The aim is to find the biaxial strain in the (001) plane that brings the volume per atom of Ga2AsP (P-4m2) to 20.6 Å³, within 0.1 Å³. We answer this with LDA in SIESTA 5.4.2. The available settings are limited to -2, -1, 0, +1 and +2 %.

At 0 %, the first calculation yields 21.1 Å³. So far the result is too high. From physics, stretching a crystal usually gives it more volume. This points to −1 %, and the run gives 20.9 Å³.

From a straight line through the two most recent runs, the target lies at roughly −2.5 %. At −2 %, the closest available setting, we find 20.6 Å³. This value is within the tolerance, which ends the search.